Target: a minimum direct gap of 1.711 eV, within 0.020 eV, among 10 crystals that contain tungsten. Each candidate is calculated separately with HSEsol in VASP 6.6.1. The calculations used structures previously relaxed with rVV10. Candidates and their known mean atomic mass:

| candidate | mean atomic mass (u) |
|---|---|
| WMoS4 (P-6m2) | 68.0 |
| WMoTe4 (Cm) | 131.7 |
| WMoTe4 (P-6m2) | 131.7 |
| WMoSe4 (P-6m2) | 99.3 |
| W2Te3Se (P3m1) | 138.2 |
| WTe2 (P6_3/mmc) | 146.3 |
| W3MoTe8 (P-6m2) | 139.0 |
| W3MoSe8 (P-6m2) | 106.6 |
| WMo3Te8 (Pmm2) | 124.4 |
| W3MoSe2S6 (P3m1) | 83.1 |

Trend for crystals that contain tungsten from earlier results: higher mean atomic mass, mostly smaller minimum direct gap. The search follows this trend. The first candidate is W3MoSe8. Its minimum direct gap comes out as 1.664 eV. The value is below the target. The next candidate, WMoSe4, has a lower mean atomic mass (99.3 u) and gives 1.701 eV. With a deviation from 1.711 eV inside the tolerance, this crystal is the one sought.